Suppose we need a crystal with a minimum optical phonon frequency of 105.40 cm⁻¹, within 3.00 cm⁻¹, from a set of 9 crystals of three elements. Calculations with r2SCAN in the unnamed code are done for one candidate after another. Earlier calculations give the volume per atom for every candidate, as listed in the following table.

```
candidate  structure  volume per atom (Å³)
LaY4N5          R-3m                15.408
GaIn3O6           R3                11.890
Sr3SeS2        P-3m1                28.644
ScRh3C         Pm-3m                13.477
Lu3ScS4        Pm-3m                18.931
ScZn2Au      Heusler                16.060
GaAgSe2        I-42d                24.873
GaAlSb2         C2/m                23.268
Mg2SnO4         Imma                11.538
```

Earlier results help here. Among crystals of three elements, those whose volume per atom is larger mostly have a minimum optical phonon frequency that is lower, and this guides the choice.

For ScRh3C, the first candidate, the result is 119.84 cm⁻¹. Since the result is too high, we move to ScZn2Au, whose volume per atom of 16.060 Å³ is larger. Its result is 112.35 cm⁻¹. A linear estimate from the last two results suggests a volume per atom near 18.457 Å³. The closest remaining candidate is Lu3ScS4, at 18.931 Å³, which yields 71.52 cm⁻¹. A search of this kind can end without a result, and this one did. The rule that steered the search, together with the values already obtained, places the wanted volume per atom between 16.060 Å³ and 18.931 Å³. None of the remaining candidates lies in that interval, and the closest result, 112.35 cm⁻¹, belonged to ScZn2Au.